The biaxial strain in the (010) plane at which the density of WMoTe3S (Imm2) equals 8.823 g/cm³, to within 0.020 g/cm³, is found by calculations in SIESTA with LDA. Only the following settings are available for calculation: -3, -2, -1 and 0 %.

Starting at 0 % gives 8.447 g/cm³. With the value too low, the next setting is chosen on the side indicated by physics: stretching a crystal usually lowers its density. This gives -1 %, with the result 8.566 g/cm³. A line through the last two points meets the target at about -3.2 %. The run at -3 %, the nearest setting, yields 8.811 g/cm³. The result lies within the tolerance, and the search stops here, after three runs.